The question here is at which thickness of a film with (110) faces the electron affinity of CdCN2 (I-42d) reaches 3.88 eV, within 0.05 eV, and we answer it with LDA calculations in VASP 6.6.1. The geometries were taken from an earlier relaxation with PBEsol. The settings open to us are 3.4, 6.9, 10.3 and 13.8 Å, and no runs are possible in between.

Starting from 3.4 Å, the result is 3.27 eV.

The first run used the setting at the very end of the range, and its result came out too low. That leaves only the settings on one side of it, so the next run used 6.9 Å, which gave 3.85 eV. This meets the tolerance, and the search is finished.